One candidate at a time, the volume per atom of 11 crystals that contain arsenic is calculated with CHGNet 0.3.0+D3(BJ) in the chgnet package until one comes to 26.81 Å³, within 0.50 Å³.

Each candidate's mean atomic mass is available in advance, as listed here.

| candidate | mean atomic mass (u) |
|---|---|
| AsF5 (I4/m) | 28.32 |
| As2S3 (Pnma) | 49.20 |
| Al2GaAs2P (P3m1) | 50.75 |
| Ba3Cd2As4 (C2/m) | 104.06 |
| In2AsP (Pmn2_1) | 83.88 |
| AlIn3AsP3 (Cm) | 67.41 |
| Ga4AsP3 (Amm2) | 55.84 |
| MgSiAs2 (I-42d) | 50.56 |
| As2Te3 (C2/m) | 106.53 |
| Ca2ScAsO6 (I4/m) | 29.60 |
| Ga2AsP (Cm) | 61.34 |

The choice follows a trend seen in earlier results for crystals that contain arsenic: where the mean atomic mass is higher, the volume per atom is mostly larger. First calculated: Ba3Cd2As4, at 29.14 Å³. This is too high, so the next candidate has a lower mean atomic mass: In2AsP, with 83.88 u. It gives 26.74 Å³. This is the crystal that was looked for, after two runs.